This search looks for the biaxial strain in the (010) plane that brings the band gap of TiGeO4 (Cmmm) to 2.763 eV, with a tolerance of 0.004 eV, using HSEsol calculations run in VASP 6.6.1. The geometries were taken from an earlier relaxation with PBEsol. The calculations are restricted to the following settings: -0.5, 0, +0.5 and +1 %.

A first calculation at 0 % gives a value of 2.793 eV.

The value is above the target. Since one run alone does not indicate the direction, we try +0.5 %, which gives 2.764 eV. This is within the tolerance of the target, so the search ends here.